Finding the pressure that gives Ti4FeS8 (C2/m) a target density of states near the Fermi level

The aim is to find the pressure that brings the density of states near the Fermi level of Ti4FeS8 (C2/m) to 0.509 states/eV per atom, with a tolerance of 0.004 states/eV per atom. Runs were done with LDA in Quantum ESPRESSO 7.5. The structures used were not relaxed with the present method but had been relaxed earlier with r2SCAN. The available settings are limited to 0, 2.5, 5 and 10 GPa.

Starting at 0 GPa, the result is 0.536 states/eV per atom. 2.5 GPa was taken next, giving 0.508 states/eV per atom. This follows because the first run, made at an extreme setting, was too high, so only settings on one side were left. The target of 0.509 states/eV per atom is thus met within tolerance, and the search stops here.